# Adjustment of biaxial strain in the (0001) plane toward a set static permittivity for AlGaIn2O6 (R3)

At which biaxial strain in the (0001) plane does the static permittivity of AlGaIn2O6 (R3) come to 13.67, within 0.09? This was answered with PBE calculations in VASP 6.6.1. Runs were possible only at -3, -2, -1 and 0 %.

Run 1 was made at 0 % and gave 14.93. The search opened at an extreme setting. The value there exceeded the target, so the next run moved inward to −1 %, which yielded 14.23.

A straight line through the two latest runs gave about −1.8 % for the target, so the next run was at −2 %, the closest available. It gave 13.65. The tolerance was met at this point, and the search for 13.67 was complete.